We calculate the ionisation energy of Si2Ge (C2/c) with PBE in GPAW at several values of the thickness of a hydrogen-capped film with (001) faces until it equals 4.415 eV within 0.010 eV. The search is restricted to the settings 6.5, 9.7, 12.9 and 16.2 Å.

At 9.7 Å: 4.547 eV. Too high, but which way to go is not yet known. At 6.5 Å: 4.697 eV. Reversing direction, the run at 16.2 Å gives 4.422 eV. The target of 4.415 eV is met within the tolerance, and the search stops here.